# Selecting from crystals of space group R3m by volume per atom

Among 13 crystals of space group R3m, the aim is to find a crystal with a volume per atom of 30.750 Å³, within 0.600 Å³. Each candidate is calculated in turn, using PBE in the unnamed plane-wave code. For all candidates the mean atomic mass is known in advance, as the following table shows.

| candidate | mean atomic mass (u) |
|---|---|
| ZnCd2Se2S | 80.03 |
| InGaZnO4 | 44.85 |
| SrO | 51.81 |
| MgB5 | 13.06 |
| HfSiO4 | 45.10 |
| Mg5Te3 | 63.04 |
| MgO | 20.15 |
| CaO | 28.04 |
| SiC | 20.05 |
| GaAsSe3 | 76.31 |
| WH3Cl4 | 41.08 |
| Ta2SiO3 | 73.00 |
| CsZnSbO3 | 61.34 |

For crystals of space group R3m, a higher mean atomic mass has mostly been found together with a larger volume per atom in earlier results. The search uses this to decide which candidate to calculate next.

Starting the search, WH3Cl4 is calculated first and gives 23.242 Å³. This is too low, so the next candidate should have a higher mean atomic mass. The choice is Mg5Te3, whose mean atomic mass is 63.04 u, and it gives 30.371 Å³. Since the result lies within the tolerance around the target of 30.750 Å³, this crystal is the one sought, and the search is complete.